## LuScTa2O8 (Cm): the strain along [100] under uniaxial stress that gives a chosen minimum direct gap

The question here is the strain along [100] under uniaxial stress at which the minimum direct gap of LuScTa2O8 (Cm) comes to 4.516 eV, within 0.009 eV. It is answered by calculations with r2SCAN in GPAW. Calculations can be done at -3, -2, -1 and 0 % and at no other setting.

Starting at −3 %, the result is 4.396 eV.

A value that is too low at the outermost setting leaves a single direction open. The search therefore continues with −1 % and obtains 4.514 eV. This agrees with 4.516 eV to within the tolerance, and the search is complete.